Which of 11 films that contain arsenic has an ionisation energy of 4.71 eV, within 0.03 eV? To answer this, we run PBEsol calculations in GPAW, one candidate at a time. Earlier calculations give the mean nearest-neighbour distance of each candidate, as listed below.

```
candidate         crystal structure    film  mean nearest-neighbour distance (Å)
Ga5InAs6(010)                    Cm  18.2 Å                                2.467
Al3AsP2(100)                   Imm2   7.8 Å                                2.357
AlGa2In2As5(010)                 Cm   8.2 Å                                2.484
Ga2In2SbAs3(010)                 Cm  10.6 Å                                2.528
In2AsP(11-20)                   R3m  10.6 Å                                2.551
GaAs(110)               zinc blende  14.1 Å                                2.452
CaLiGaAs2(11-20)               P3m1   4.2 Å                                2.510
AlGa2Sb2As(100)                Imm2   8.5 Å                                2.550
Al2Ga3As5(010)                   Cm   6.0 Å                                2.453
ZnSiAs2(110)                  I-42d   4.0 Å                                2.316
Ga4SbAs3(010)                    Cm   8.2 Å                                2.464
```

To choose the next candidate, I rely on earlier results for films that contain arsenic: those with a larger mean nearest-neighbour distance mostly have a lower ionisation energy.

The search opens with ZnSiAs2(110), which gives 5.53 eV. Since the last value is too high, the next candidate is AlGa2In2As5(010), with a larger mean nearest-neighbour distance of 2.484 Å. We obtain 5.07 eV. With the result above the target, we turn to a larger mean nearest-neighbour distance. The candidate AlGa2Sb2As(100) has a mean nearest-neighbour distance of 2.550 Å and gives 4.70 eV. The result falls within the tolerance, so this is the crystal the search is after.